The task was to find the biaxial strain in the (001) plane that brought the minimum direct gap of NaAlSi2O6 (C2/c) to 7.225 eV, within 0.020 eV. Each run was an HSE06@PBE calculation done in GPAW. All structures had been relaxed with r2SCAN before we ran the calculations described here. We could only run calculations at -1.5, -0.75, 0, +0.75 and +1.5 %, so we limited the search to these settings.

We began with a run at 0 %, which gave 7.442 eV. That was too high. To learn which way the value changed, we ran a second calculation at +1.5 %, which gave 7.235 eV. Since this was close enough to the target of 7.225 eV, no further runs were needed.